We are given 12 crystals with the cubic perovskite structure. We look for one whose density equals 8.629 g/cm³ to within 0.200 g/cm³. Each candidate is calculated separately with PBE in SIESTA.

The mean atomic mass of each candidate is already known. It is listed below.

```
candidate	mean atomic mass (u)
CaVO3	28
CaTiO3	27
BaTaO3	73
KNiF3	31
CsMgF3	43
SrNbO3	46
CaCuH3	21
SrFeO3	38
BaNbO3	56
KTaO3	54
SrCoO3	39
SiPbO3	57
```

We can use a trend found in earlier results for crystals with the cubic perovskite structure. In these crystals, the density is mostly higher where the mean atomic mass is higher. That guides our choice. The search begins with SrFeO3, which gives 5.556 g/cm³. The last result lies below the target. We pick BaNbO3, since its mean atomic mass of 56 u is higher. Its result is 6.581 g/cm³. That value is too low. A higher mean atomic mass should help, so we try BaTaO3 (73 u). The result is 8.681 g/cm³. The result agrees with the target 8.629 g/cm³ within the tolerance. The search ends with this crystal after three runs.